To identify which of 11 crystals of two elements reaches a band gap of 3.34 eV within 0.20 eV, the band gap is calculated candidate by candidate with PBEsol+D3(BJ) as implemented in Quantum ESPRESSO. The crystal structures had previously been relaxed with PBE. Each candidate's mean atomic mass, already known, is given in the table below.

| candidate | structure | mean atomic mass (u) |
|---|---|---|
| MgIn3 | Cu3Au type | 92.19 |
| Al2O3 | R-3c | 20.39 |
| SrS | rock salt | 59.84 |
| AlAs | zinc blende | 50.95 |
| SiO2 | P6_222 | 20.03 |
| MgS | P6_3mc | 28.18 |
| CdS | P6_3mc | 72.23 |
| Cu2Sb | P4/nmm | 82.95 |
| MgSe | rock salt | 51.64 |
| Al2Sn | Immm | 57.56 |
| BAs | zinc blende | 42.87 |

Among crystals of two elements, a higher mean atomic mass has been found in earlier results to go mostly with a smaller band gap, and the selection was guided accordingly.

Calculation of Al2O3 as the first candidate yields 5.76 eV.

To lower the result, a crystal with a higher mean atomic mass is selected: AlAs (50.95 u). Its calculation yields 1.38 eV.

A linear estimate from the two most recent results suggests a mean atomic mass of roughly 37.27 u. The closest candidate left is BAs, at 42.87 u, which yields 1.11 eV.

Against the expected trend, BAs gives a value further from the target. Evidently the mean atomic mass is not the sole factor, and further candidates are examined. To raise the result, a crystal with a lower mean atomic mass is selected: MgS (28.18 u). Its calculation yields 3.22 eV.

At 3.22 eV, MgS lies within the tolerance, and four runs were required to find it.